A band gap of 3.5 eV, within 0.1 eV, is the target for a search among 8 crystals that contain oxygen. Each candidate is calculated in turn with HSE06 in VASP 6.6.1. The geometries used here were obtained from an earlier relaxation with PBE+D3(BJ). The table below lists the known mean atomic mass of each candidate.

| candidate | structure | mean atomic mass (u) |
|---|---|---|
| Zn3CdSn2O6 | Pmm2 | 53 |
| V2O5 | Cmcm | 26 |
| ZrTe2O8 | P-3m1 | 43 |
| CdO | zinc blende | 64 |
| LiNbSb2O6 | P4mm | 44 |
| TaNbMo2O11 | R3m | 43 |
| CdH2O2 | P3m1 | 29 |
| MgSnO2 | I4mm | 44 |

Earlier results for crystals that contain oxygen show that those with a higher mean atomic mass mostly have a smaller band gap. For crystals that contain oxygen, this is used to guide the choice.

1. The band gap of LiNbSb2O6, taken first, comes out as 1.5 eV.
2. With the result too low, V2O5 is calculated next, as its mean atomic mass of 26 u is lower. The value obtained is 3.5 eV.

The crystal sought is thereby found, and no further candidates are examined.